## Finding the pressure that gives BeSO4 (I-4) the band gap we want

Suppose we want the band gap of BeSO4 (I-4) to be 7.32 eV, give or take 0.02 eV. What pressure is needed? Calculations with PBE, using VASP 6.6.1, will tell us. We are limited to a fixed set of settings here, namely 0, 2, 4, 6 and 8 GPa, so no other values can be chosen.

At 4 GPa, the first run comes out at 7.16 eV.

We are below the target, and we cannot tell from one result which way to go. A run at 0 GPa gives 6.93 eV.

A linear estimate from the last two runs points to about 6.8 GPa. The nearest setting we can use is 6 GPa, and it gives 7.25 eV.

If we draw a straight line through the last two results, it meets the target at roughly 7.3 GPa. We therefore run at 8 GPa, the closest available setting, and get 7.33 eV.

The result is close enough to the target value of 7.32 eV, so no further runs are needed.